### Finding the strain along [1-100] under uniaxial stress that gives AsI3 (R-3) the wanted density

At which strain along [1-100] under uniaxial stress does the density of AsI3 (R-3) reach 5.085 g/cm³, within 0.004 g/cm³? I answer this question with rev-vdW-DF2 calculations in VASP. I can only run the calculation at the following settings: -1, 0, +1 and +2 %.

At 0 % the calculation gives 5.142 g/cm³. My result is too high at this point. Since stretching a crystal usually lowers its density, the next setting should be +1 %. It gives 5.114 g/cm³. The linear estimate from the last two runs puts the target at about +2.0 %. The nearest setting I can use is +2 %, and there I get 5.087 g/cm³. The result is close enough to the target, so I end the search after three runs.